Matching a target maximum zone-centre phonon frequency without LO shift within crystals that contain sulfur

The task is to find, among 13 crystals that contain sulfur, one with a maximum zone-centre phonon frequency without LO shift of 179 cm⁻¹ to within 10 cm⁻¹. I run PBE in the unnamed code for one candidate after another. The table gives the mean nearest-neighbour distance of each candidate, taken from earlier calculations.

```
candidate      structure  mean nearest-neighbour distance (Å)
SnPb4Te2S3          I4mm                                 2.97
Sc2HgS4            P-42m                                 2.48
CdHgTeS             P3m1                                 2.66
Zn3Pb3TeSe3S2       P31m                                 2.56
LiZnPS4              I-4                                 2.16
BaSnS3          P6_3/mmc                                 2.75
Zn3TeS2            I-4m2                                 2.43
Zn3CdSeS3             Cm                                 2.39
SnS2               Fd-3m                                 2.60
Na2AgBi3S6          C2/m                                 2.82
Na4GeCS6              Cm                                 2.24
SnPbSeS              R3m                                 2.95
Hg3TeS2            I-4m2                                 2.66
```

The choice follows what earlier results show for crystals that contain sulfur, namely that the maximum zone-centre phonon frequency without LO shift tends to fall as the mean nearest-neighbour distance rises.

1. The first candidate is Hg3TeS2, with a maximum zone-centre phonon frequency without LO shift of 229 cm⁻¹.
2. That is too high, so I take a crystal with a larger mean nearest-neighbour distance next: BaSnS3, whose mean nearest-neighbour distance is 2.75 Å. It gives 329 cm⁻¹.
3. With BaSnS3 the result went the wrong way, which shows that the mean nearest-neighbour distance is not the only factor. I carry on. Since the value is too high, the search turns to a larger mean nearest-neighbour distance, choosing SnPbSeS (2.95 Å). It gives 181 cm⁻¹.

With this crystal the search is complete after three runs.